Using PBEsol in VASP 6.6.1, we look for the biaxial strain in the (010) plane at which the density of SnSiO4 (Cmmm) equals 5.81 g/cm³ to within 0.01 g/cm³. Keep in mind that calculations are available only at 0, +0.5, +1 and +1.5 %, so the answer has to be one of these settings.

Starting at 0 %, we find 5.86 g/cm³. So far the result is too high. Recall that stretching a crystal usually lowers its density. Following that, we try +1 % next and obtain 5.75 g/cm³. Drawing a straight line through the last two results, we expect the target at about +0.45 %. The nearest setting we can use is +0.5 %, and it gives 5.81 g/cm³. This is within the tolerance, so the search stops here.